Crystals of space group R3m: screening by minimum optical phonon frequency

Candidates are 13 crystals of space group R3m. Want minimum optical phonon frequency at 111.8 cm⁻¹, within 1.0 cm⁻¹. PET-OMat-S in UPET 0.3.1, one at a time. Below is the bulk modulus for every candidate, taken from earlier calculations.

| candidate | bulk modulus (GPa) |
|---|---|
| Cd4HgSe4S | 45.15 |
| Mg3Cd2TeS4 | 48.18 |
| Ge2Sn3C9 | 112.35 |
| ZnIn3Pt2 | 88.28 |
| HfTaSiC | 176.95 |
| Ga2In3As3P2 | 54.76 |
| MgBe3HgS5 | 68.51 |
| Al6InSb7 | 46.40 |
| AlGa6As4N3 | 78.40 |
| Zn5Hg2Te6S | 40.01 |
| SnPb4TeSe4 | 38.63 |
| Li4NiHg2Sn | 47.86 |
| Mg2Zn3SeS4 | 58.89 |

Earlier results on crystals of space group R3m: bulk modulus and minimum optical phonon frequency mostly rise together. A higher bulk modulus usually means a higher minimum optical phonon frequency. This guides which candidate to try. Run 1 is AlGa6As4N3. Its minimum optical phonon frequency comes out at 35.8 cm⁻¹. Under target, so higher bulk modulus next. Candidate HfTaSiC, bulk modulus 176.95 GPa. Result: 112.2 cm⁻¹. This is the crystal we were looking for. The search ends.